## Target density of states near the Fermi level: candidates among crystals of space group Fmm2 that contain boron

The aim is to find, among 8 crystals of space group Fmm2 that contain boron, one with a density of states near the Fermi level of 0.679 states/eV per atom to within 0.010 states/eV per atom. Each candidate is calculated in turn with LDA in SIESTA 5.4.2. All crystals entered the calculations in structures previously relaxed with PBE. The mean atomic masses of the candidates, known in advance, are:

\begin{tabular}{lr}
\hline
candidate & mean atomic mass (u) \\
\hline
FeCoNi2B2 & 42.30 \\
FePt3B2 & 110.45 \\
CoNi2PtB2 & 65.50 \\
FeCo3B2 & 42.38 \\
FeNi3B2 & 42.26 \\
FePd3B2 & 66.12 \\
MnCoNi2B2 & 42.15 \\
CoNi3B2 & 42.77 \\
\hline
\end{tabular}

Earlier results for crystals of space group Fmm2 that contain boron show that those with a higher mean atomic mass mostly have a lower density of states near the Fermi level. This guides the choice of candidates. First, FeNi3B2: the result is 0.819 states/eV per atom. Since the value is above the target, we turn to CoNi2PtB2, with a higher mean atomic mass of 65.50 u. It returns 0.678 states/eV per atom. That meets the target of 0.679 states/eV per atom within the tolerance. The search ends here, after two runs.